We search 10 crystals of space group P4mm for an elastic constant C13 of 184 GPa, within 7 GPa, running r2SCAN in the unnamed plane-wave code for one candidate at a time. We start from the volume per atom of each candidate, known from earlier calculations:

| candidate | volume per atom (Å³) |
|---|---|
| IrRuSiGe | 13.48 |
| TiTaAlMo | 16.37 |
| GeSnO2 | 15.93 |
| La2AsClF2 | 20.38 |
| TiTaAlRh | 15.77 |
| Sr2SnBiP2 | 29.63 |
| AlCuIrRu | 13.09 |
| Al3NiPtRh | 13.13 |
| CuAgIrRu | 14.17 |
| TaAlNiIr | 13.81 |

Earlier results for crystals of space group P4mm point to a trend. A larger volume per atom mostly comes with a lower elastic constant C13, so we pick candidates accordingly.

For Sr2SnBiP2, the first crystal calculated, the elastic constant C13 is 14 GPa. The result is below the target, which points to a crystal with a smaller volume per atom. For TiTaAlMo, with a volume per atom of 16.37 Å³, the value obtained is 117 GPa. Because the result is too low, AlCuIrRu is calculated next. Its volume per atom of 13.09 Å³ is smaller, and it yields 210 GPa. A linear estimate based on the last two results gives a volume per atom of about 14.01 Å³. The closest remaining candidate, CuAgIrRu with 14.17 Å³, gives 151 GPa. A straight line through the last two results puts the target at a volume per atom of about 13.57 Å³. Of the remaining candidates, IrRuSiGe comes closest, with 13.48 Å³, and gives 183 GPa. With 183 GPa, IrRuSiGe is close enough to 184 GPa, and the search ends after five runs.